The task is to determine the biaxial strain in the (110) plane that brings the phonon-limited resistivity at 300 K of HfC (rock salt) to 13.2 μΩ cm ± 0.1 μΩ cm, by calculations with PBEsol in the unnamed code. Only the settings -1, -0.5, 0, +0.5 and +1 % can be computed.

A first calculation at 0 % yields 13.5 μΩ cm. The result lies above the target. To learn which way to move, a second run is made at +0.5 %. It gives 13.8 μΩ cm. The last two runs, joined by a straight line, meet the target near -0.50 %. Of the available settings, -0.5 % is closest. It gives 13.2 μΩ cm. With the target at 13.2 μΩ cm, the result falls within the tolerance. The search therefore stops.